The search concerned 8 crystals of space group P3m1. A longitudinal speed of sound of 6.184 km/s, with a tolerance of 0.100 km/s, was to be found, and the candidates were calculated one at a time at the SevenNet-l3i5 level with SevenNet 0.13.0. The mean nearest-neighbour distance of each candidate is known from earlier calculations and is listed below.

| candidate | mean nearest-neighbour distance (Å) |
|---|---|
| TiTa3Al2C2 | 2.33 |
| SrAl2GaAs | 2.72 |
| Si11Sn | 2.39 |
| NbSi7C8 | 1.91 |
| Al6As5P | 2.45 |
| Si7Ge5 | 2.40 |
| CuAuSnBi | 2.74 |
| TiAl2Mo3C2 | 2.28 |

Among crystals of space group P3m1, a larger mean nearest-neighbour distance has mostly been found together with a lower longitudinal speed of sound in earlier results. The choice of the next candidate is guided by this.

1. The first candidate was TiTa3Al2C2, for which a longitudinal speed of sound of 5.237 km/s was obtained.
2. A result below the target was obtained, so TiAl2Mo3C2 was selected, having a smaller mean nearest-neighbour distance of 2.28 Å. The calculation gave 6.235 km/s.

The target of 6.184 km/s is thus met within the tolerance, and the search is concluded after two runs.